We have 8 crystals of space group C2/m, and we want the one whose minimum direct gap comes to 2.8 eV, give or take 0.1 eV. Each candidate gets its own revTPSS calculation in VASP 6.6.1. The geometry of each crystal comes from an earlier relaxation with PBE. For every candidate we already know the mean atomic mass, listed below.

\begin{tabular}{lr}
\hline
candidate & mean atomic mass (u) \\
\hline
Ba2TaBiO6 & 76 \\
Sc2Si2O7 & 23 \\
In2Si2O7 & 36 \\
CsAuBr3 & 114 \\
Cu7AuO4 & 59 \\
RbAuBr3 & 104 \\
NaAg4Br5 & 85 \\
TiO2 & 27 \\
\hline
\end{tabular}

Earlier results for crystals of space group C2/m show that those with a higher mean atomic mass mostly have a smaller minimum direct gap, and we use this to guide the choice.

1. Our first choice is RbAuBr3, and we get 0.8 eV.
2. With the value below the target, Cu7AuO4 is tried next for its lower mean atomic mass of 59 u. The result is 0.3 eV.
3. That went the wrong way: Cu7AuO4 took us away from the target. The mean atomic mass is only a rough guide. As the result falls short of the target, Sc2Si2O7, with a lower mean atomic mass of 23 u, is calculated next and gives 4.7 eV.
4. From the last two results, a straight line says we need a mean atomic mass of roughly 39 u. Among the remaining crystals, In2Si2O7 is nearest with 36 u. Its result is 2.8 eV.

So In2Si2O7 is our crystal, with 2.8 eV, close enough to 2.8 eV. We needed four runs.